# Search among films that contain cadmium for a crystal with a set surface energy

It is to be found which of 15 films that contain cadmium reaches a surface energy of 1.27 J/m² to within 0.05 J/m². For this, r2SCAN calculations in the unnamed plane-wave code are run on one candidate at a time. The following table lists the mean nearest-neighbour distance of the candidates, taken from earlier calculations.

```
candidate           crystal structure    film  mean nearest-neighbour distance (Å)
CsCd4As3(11-20)                  R-3m   6.7 Å                               2.7840
CdPb4Te5(110)                    I4/m  14.2 Å                               3.0019
MgCd2O3(11-20)                   P3m1   7.0 Å                               2.0185
Cd5Se4S(100)                     Imm2   6.5 Å                               2.5639
Zn2Cd2SeS3(11-20)                 R3m   6.0 Å                               2.3742
NaCdSb(010)                      Pnma  11.8 Å                               2.9591
Zn2Cd3Se2S3(11-20)                R3m   6.1 Å                               2.4031
Mg3Zn2CdO6(10-10)                P31m  14.9 Å                               1.9593
CdHgTeSe(11-20)                  P3m1   6.8 Å                               2.6573
Cd5HgO6(010)                     C2/m  10.0 Å                               2.2801
CdCN2(10-10)                     R-3m   5.1 Å                               1.4493
ScInCdO4(11-20)                   R3m   8.7 Å                               2.0823
Cd5TeSeS3(11-20)                  R3m   4.2 Å                               2.5164
Mg2ZnCdO4(010)                   Amm2   4.0 Å                               1.9181
V2Cd2O7(110)                     C2/m   5.5 Å                               1.7920
```

The selection is guided by a trend seen in earlier results for films that contain cadmium: where the mean nearest-neighbour distance is larger, the surface energy is mostly lower.

A first calculation was made for ScInCdO4(11-20), giving 1.13 J/m². The value is too low. The search moves to a smaller mean nearest-neighbour distance. For MgCd2O3(11-20), with 2.0185 Å, the result is 0.96 J/m². The result for MgCd2O3(11-20) moved away from the target, against the rule of thumb, so the mean nearest-neighbour distance is evidently not all that counts. The search was continued. Since the result was too low, Mg2ZnCdO4(010) was chosen next for its smaller mean nearest-neighbour distance of 1.9181 Å. A value of 3.25 J/m² was obtained. A straight line through the last two results puts the target at a mean nearest-neighbour distance of about 2.0049 Å. Of the remaining candidates, Mg3Zn2CdO6(10-10) comes nearest (1.9593 Å), and it gave 1.29 J/m². Since this crystal meets the target, it is taken as the result of the search, which required four runs.